# Searching crystals that contain vanadium for a wanted mean nearest-neighbour distance

We search 14 crystals that contain vanadium for one whose mean nearest-neighbour distance equals 2.4167 Å within 0.0300 Å. Each candidate in turn gets a calculation with PBEsol in CP2K 2026.2.

For every candidate, we already know the mean atomic mass, listed here:

\begin{tabular}{lr}
\hline
candidate & mean atomic mass (u) \\
\hline
V2Si3Ge (C2) & 43 \\
V3Si (Pm-3n) & 45 \\
V3Pt (Pm-3n) & 87 \\
VCuBr2F (P2/m) & 59 \\
Ta2VN3 (P3) & 76 \\
ZrHfV4 (F-43m) & 79 \\
KVSO2 (P4mm) & 31 \\
VMoSi (half-Heusler) & 58 \\
BaSrVGaO6 (F-43m) & 44 \\
TaNb2VO10 (Cm) & 41 \\
Hf2V (P-3m1) & 136 \\
V2BiSbO8 (P422) & 47 \\
TaVO5 (I4mm) & 45 \\
HfVSi4 (Amm2) & 57 \\
\hline
\end{tabular}

The choice follows a trend from earlier results for crystals that contain vanadium: those with a higher mean atomic mass mostly have a larger mean nearest-neighbour distance. The search starts with HfVSi4, whose mean nearest-neighbour distance comes out as 2.5092 Å. A lower mean atomic mass should bring the value down, so we try V3Si (45 u) and find 2.4003 Å. So the search ends here, with the crystal it looks for.